The aim is to find the pressure that brings the mean nearest-neighbour distance of Ti2AlMoC2 (P6_3mc) to 2.199 Å within 0.001 Å, using r2SCAN calculations performed in VASP. The available runs are restricted to the settings 0, 2.5, 5 and 7.5 GPa.

The initial run is made at 0 GPa and gives 2.217 Å. As the current value is too high and pressure usually brings the atoms closer together, the search moves to 5 GPa. The result there is 2.203 Å. A straight line through the last two runs reaches the target at about 6.4 GPa. The nearest available setting is 7.5 GPa, which gives 2.197 Å. Neither 5 GPa nor 7.5 GPa, which are neighbours among the available settings, gives a result within the tolerance, although the target of 2.199 Å lies between them. The nearest is 7.5 GPa with 2.197 Å. Interpolating linearly, the target would be reached at about 6.7 GPa.